### Adjustment of the density of Hf3Te2SeS3 (P31m) by variation of strain along [11-20] under uniaxial stress

The target is a density of 7.29 g/cm³ ± 0.01 g/cm³ for Hf3Te2SeS3 (P31m). The strain along [11-20] under uniaxial stress is varied, and each setting is evaluated with PBE+D3(BJ) in VASP 6.6.1. Runs can be carried out at -2, -1, 0, +1 and +2 % and at no other settings.

Starting at 0 % gave 7.24 g/cm³. Because stretching a crystal usually lowers its density, a result that is too low indicates on which side the next setting lies. -2 % was therefore run, giving 7.34 g/cm³. Joining the last two results by a straight line puts the target at roughly -1.0 %. At -1 %, the nearest available setting, the result was 7.29 g/cm³. This lies within the tolerance, and the search was completed.